For SrSbP (P4/nmm), the biaxial strain in the (001) plane is sought at which the density equals 4.67 g/cm³ within a tolerance of 0.01 g/cm³. The calculations use PBEsol in VASP 6.6.1. At settings other than 0, +0.8, +1.6 and +2.4 %, no runs could be done.

The search begins at 0 %, where the result is 4.74 g/cm³. The current result is too high, and stretching a crystal usually lowers its density. This fixes the side on which the next setting is chosen. At +1.6 % the calculation gives 4.60 g/cm³. A straight line through the last two runs reaches the target at about +0.80 %. The nearest available setting is +0.8 %, which gives 4.67 g/cm³. This result is close enough to the target of 4.67 g/cm³, so the search stops here, after three runs in total.